# Dependence of the volume per atom of Zn3Sb2 (Pn-3m) on pressure

At which pressure does Zn3Sb2 (Pn-3m) attain a volume per atom of 23.01 Å³, within 0.08 Å³? The question was addressed by a series of WC calculations in SIESTA. Only the settings 0, 1.5, 3 and 4.5 GPa can be used for the runs.

Starting at 0 GPa gave 24.70 Å³. As the result is too high and pressure lowers the volume per atom, the search was moved accordingly. With 1.5 GPa, 24.12 Å³ was obtained. A linear estimate from the last two results places the target near 4.4 GPa. The closest available setting is 4.5 GPa, which gave 23.02 Å³. This is within the tolerance of the target, and the search was ended after three runs.